NbMnP2 (P-3m1): the pressure at which a target mean nearest-neighbour distance is reached

It is to be determined at which pressure a mean nearest-neighbour distance of 2.3902 Å ± 0.0020 Å is obtained for NbMnP2 (P-3m1). PBE calculations are run in VASP for this. The runs are restricted to 0, 1.5, 3 and 4.5 GPa.

The first run is made at 0 GPa, and 2.3950 Å is obtained. Because pressure usually brings the atoms closer together, a value that is too high indicates on which side the next setting should lie. The setting 3 GPa was taken and yielded 2.3788 Å. The last two runs are joined by a straight line, which meets the target at about 0.9 GPa. The nearest setting, 1.5 GPa, gives 2.3866 Å. A setting that meets the tolerance was not found. The results at 0 GPa and 1.5 GPa, which are neighbours among the available settings, lie on either side of 2.3902 Å, and the one at 1.5 GPa is closest, with 2.3866 Å. By linear interpolation, 2.3902 Å would be reached at about 0.9 GPa.